We searched for the biaxial strain in the (100) plane at which CdP2 (Pna2_1) had a minimum direct gap of 1.558 eV, allowing a deviation of 0.020 eV. All runs used PBEsol in Quantum ESPRESSO. We could only run calculations at -1, 0, +1 and +2 %, so we limited the search to these settings.

The first run, at -1 %, gave 1.777 eV. We had started at one end of the range, and the result there was already too high. Because no setting lay further out on that side, the search could only continue in the other direction. The next run used +1 % and returned 1.557 eV. That was close enough, and the search ended here.